The aim is to establish, by PET-OMAD-S calculations in UPET, the biaxial strain in the (001) plane at which the volume per atom of W3MoO12 (P4) equals 13.75 Å³ to within 0.04 Å³. Only the settings -2, -1, 0, +1 and +2 % are available for calculation.

The first run, at +1 %, gives 13.84 Å³. The result stands too high, and stretching a crystal usually gives it more volume. On that basis -1 % is chosen next and gives 13.41 Å³. The results at -1 % and +1 % straddle the target. A run at 0 %, in between, gives 13.63 Å³. The search ends without a match. Settings 0 % and +1 % are adjacent and bracket the target of 13.75 Å³, yet both fall outside tolerance. +1 % comes closest with 13.84 Å³, and linear interpolation places the target at roughly +0.6 %.